The search covers 10 crystals of three elements for a density of 7.828 g/cm³ ± 0.100 g/cm³. Each candidate is calculated separately with rev-vdW-DF2 in CP2K.

The table gives the known mean atomic mass of every candidate.

```
candidate  structure  mean atomic mass (u)
BiSbTe3          R3m                 142.7
TaTlSe4        P-6m2                 116.9
ZrSiO4        Pmc2_1                  30.6
Ge3Sn3N8         P-6                  49.0
Cd4Se3S        P-43m                  89.8
ZrSeS          P-3m1                  67.4
PtMoSe4         C2/m                 101.2
Ti5Pt3Si8         Pm                  65.6
Bi2Te2S          R3m                 141.0
Li2PtSb        F-43m                  82.7
```

In earlier results for crystals of three elements, the mean atomic mass and the density mostly rise together. A candidate with a higher mean atomic mass is therefore expected to have a higher density.

The first candidate is Ge3Sn3N8, with a density of 5.540 g/cm³. The result is below target. Next is PtMoSe4, with a higher mean atomic mass of 101.2 u, giving 7.777 g/cm³. The result lies within the tolerance, so the search stops at this crystal.